The transverse strain of FeN (zinc blende) is to reach −0.43 %, within 0.06 %, by a suitable choice of strain along [110] under uniaxial stress. Calculations with optB88-vdW in CP2K find it. Runs are possible only at -1.6, -0.8, +0.8 and +1.6 %.

The first run, at +0.8 %, gives −0.28 %. Because a crystal that is stretched in one direction usually shrinks across it, a result that is too high calls for +1.6 % next. It gives −0.57 %. The search ends without a match: +0.8 % and +1.6 % are neighbouring settings whose results bracket −0.43 %, yet both miss the tolerance. Closest is +1.6 % (−0.57 %). Linear interpolation places −0.43 % at about +1.21 %.